Using the unnamed code with PBEsol, we search for the pressure at which the shortest interatomic distance of ZnAu (CsCl type) equals 2.610 Å to within 0.007 Å. Only the following settings can be computed: -2, -1, 0, 0.9, 2.1, 4.5, 9, 15, 22.5 and 30 GPa.

A first run at 4.5 GPa gives a value of 2.683 Å. We know that pressure usually brings the atoms closer together. With the current value too high, this points to 22.5 GPa as the next setting, and the run there gives 2.607 Å. The result is within the tolerance of the target value, so no further runs are needed. In total the search took two runs.